Among 14 films that contain tantalum, we look for a density of states near the Fermi level of 0.60 states/eV per atom. Anything within 0.03 states/eV per atom will do. The density of states near the Fermi level comes from PBE calculations in VASP, done for one candidate after another.

Each candidate's mean nearest-neighbour distance is known from earlier calculations. The table lists them.

| candidate | crystal structure | film | mean nearest-neighbour distance (Å) |
|---|---|---|---|
| HfTa2C3(001) | Immm | 19.2 Å | 2.230 |
| TaMoO4(001) | P2_1/c | 7.4 Å | 1.955 |
| TaReSi4(100) | C2/m | 11.9 Å | 2.528 |
| Ta2NbCN2(010) | Amm2 | 9.2 Å | 2.058 |
| TaVC2(110) | P4/mmm | 4.4 Å | 2.074 |
| TaSi2(0001) | P6_422 | 4.4 Å | 2.574 |
| TaWMo(010) | Cmmm | 6.8 Å | 2.752 |
| TiTaC2(110) | P4/mmm | 4.4 Å | 2.146 |
| TaVC(11-20) | P3m1 | 6.1 Å | 2.026 |
| TaMo(100) | Cmmm | 9.7 Å | 2.698 |
| Ta4N5(001) | I4/m | 6.4 Å | 2.068 |
| HfTaNbC3(110) | I4mm | 9.1 Å | 2.170 |
| TiTa2Si4Ge2(001) | C222 | 13.4 Å | 2.594 |
| Ta3Co2Mo(110) | Fmm2 | 8.6 Å | 2.506 |

We can use a trend seen in films that contain tantalum. Those with a larger mean nearest-neighbour distance mostly have a higher density of states near the Fermi level.

Our first calculation is for TaVC2(110). It gives 0.51 states/eV per atom.

Since the value is too low, a crystal with a larger mean nearest-neighbour distance is chosen next. This is TiTaC2(110), with 2.146 Å, and it gives 0.37 states/eV per atom.

With TiTaC2(110), we got further from the target, not closer. The rule of thumb failed here. Other factors matter besides the mean nearest-neighbour distance. The search continues. To bring the value up, the next candidate has a larger mean nearest-neighbour distance: HfTa2C3(001) (2.230 Å). The result is 0.28 states/eV per atom.

This is a setback. HfTa2C3(001) took us away from the target, against the rule of thumb. The mean nearest-neighbour distance alone does not decide the result. We go on. With the result below the target, the search moved to TaReSi4(100), whose mean nearest-neighbour distance is larger at 2.528 Å, and obtained 0.44 states/eV per atom.

Since the value is too low, a crystal with a larger mean nearest-neighbour distance is chosen next. This is TiTa2Si4Ge2(001), with 2.594 Å, and it gives 0.59 states/eV per atom.

This crystal meets the target, 0.60 states/eV per atom, and we stop after five runs.